At which shear strain between [100] and [001] does the mean nearest-neighbour distance of HgICl (P-4m2) reach 2.6761 Å, within 0.0020 Å? We answer this with calculations using PET-OMat-S+D3(BJ) in UPET. Runs are available at 0, +1.5, +3 and +4.5 % and at no other settings.

We start at +4.5 % and get 2.6610 Å.
The value from the first run, made at the end of the range, is too low. The remaining settings all lie on one side, so +3 % comes next. It yields 2.6658 Å.
From a linear estimate through the last two runs we get about -0.2 %, so we run at the nearest available setting, 0 %. It gives 2.6917 Å.
A straight line through the last two runs reaches the target at about +1.8 %. The nearest available setting is +1.5 %, which gives 2.6759 Å.
This is within the tolerance of the target, so the search ends here after four runs.